Among 9 crystals that contain cadmium, we want one whose maximum zone-centre phonon frequency without LO shift comes to 288 cm⁻¹, within 5 cm⁻¹. Calculations run one candidate at a time with LDA in CP2K 2026.2. Below is the mean nearest-neighbour distance of each candidate, as found in earlier calculations.

| candidate | structure | mean nearest-neighbour distance (Å) |
|---|---|---|
| ZnCdHgS3 | P3m1 | 2.40 |
| ZnCd4Se2S3 | Imm2 | 2.45 |
| Zn3CdO4 | P-4m2 | 1.98 |
| Cs2CdSnCl6 | P4/mmm | 2.81 |
| ZnCdTeSe | R3m | 2.52 |
| Cd4TeSeS2 | P3m1 | 2.56 |
| Cd5Se4S | R3m | 2.58 |
| HgCdSe2 | P3m1 | 2.62 |
| Zn3Cd2Se2S3 | R3m | 2.37 |

For crystals that contain cadmium, earlier calculations suggest that the mean nearest-neighbour distance and the maximum zone-centre phonon frequency without LO shift tend to move in opposite directions: a larger mean nearest-neighbour distance mostly means a lower maximum zone-centre phonon frequency without LO shift. That guides which candidate to try.

The search begins with Cd5Se4S. Its maximum zone-centre phonon frequency without LO shift is 282 cm⁻¹. That is too low, so a crystal with a smaller mean nearest-neighbour distance is next: Cd4TeSeS2, whose mean nearest-neighbour distance is 2.56 Å. It gives 291 cm⁻¹. So this is the one, and no further candidates need checking.